The aim here is to find at which pressure the band gap of ScInO3 (R32) comes to 2.991 eV, within 0.008 eV. I answer this with LDA calculations in VASP. All calculations start from structures that I relaxed previously with PBEsol. Calculations can be carried out only at the following settings: 0, 2, 4, 6 and 8 GPa.

I started the search at 8 GPa, which gave 3.024 eV. Starting from an extreme setting gave a value that was too high. With every remaining setting on one side, 6 GPa was tried next, and the result was 2.989 eV.

This lies within the tolerance around the target of 2.991 eV, so I ended the search after two runs. From the runs performed, I estimate that exactly 2.991 eV corresponds to about 6.11 GPa.